# Finding a crystal with a target mean nearest-neighbour distance among crystals that contain tin

Among 12 crystals that contain tin, we look for a mean nearest-neighbour distance of 2.9148 Å, within 0.0300 Å, by computing one candidate at a time with TPSS in VASP 6.6.1.

For every candidate, the mean atomic mass is already known and appears in the table below.

```
candidate            mean atomic mass (u)
SnO2 (I4_1/amd)                     50.24
ZnSnO3 (R3c)                        46.42
LaTiAlSnO6 (F-43m)                  42.85
Zr10AlIn6Sn (P-31m)                 97.05
SnSiO4 (P-42_1m)                    35.13
Sr3Ti2SnO9 (P4/mmm)                 41.42
GeSn (zinc blende)                  95.67
Au3Sn (Fm-3m)                      177.41
Sn3N4 (I-43d)                       58.88
MgSn2TeO6 (Fm-3m)                   48.53
Si6Ge7Sn (R3m)                      56.83
Y4Ti3SnO14 (R-3m)                   38.27
```

We select candidates using earlier results for crystals that contain tin, in which a higher mean atomic mass mostly accompanies a larger mean nearest-neighbour distance.

We start with Sr3Ti2SnO9 and obtain a mean nearest-neighbour distance of 2.1339 Å. A higher mean atomic mass should raise the result, so we calculate Zr10AlIn6Sn, with 97.05 u, and find 2.9012 Å. This makes it the crystal sought, and the search stops here.